This search looks for the strain along [0001] under uniaxial stress that gives TiSn3Se4S4 (P3m1) a transverse strain of −0.080 % ± 0.020 %. The runs are made with PBE+D3(BJ) in GPAW. Results can be obtained at -2, -1, +1 and +2 % only.

The search begins at −2 %, which gives 0.213 %. So far the value is too high. It is known that a crystal that is stretched in one direction usually shrinks across it. This points to −1 % as the next setting. The result is 0.099 %.

A linear estimate from the last two runs puts the target at about +0.6 %. The closest setting on offer is +1 %. It gives −0.086 %. This matches the target of −0.080 % within the tolerance. The search stops here.